**Finding the shear strain between [1-100] and [11-20] for a target band gap in SnS2 (P6_3mc)**

The question is at which shear strain between [1-100] and [11-20] the band gap of SnS2 (P6_3mc) reaches 0.787 eV, within 0.005 eV. Calculations with rVV10 in the unnamed plane-wave code answer it. We can run calculations at the following settings only: 0, +0.75, +1.5 and +2.25 %.

A first calculation at 0 % yields 0.848 eV. With the starting setting at the edge of what is available and its result above the target, the search can only proceed in one direction. It moves to +1.5 %, where the calculation returns 0.785 eV. This is within the tolerance of the target. The search stops here. Exactly 0.787 eV would lie at about +1.452 %. This follows from interpolating between the runs.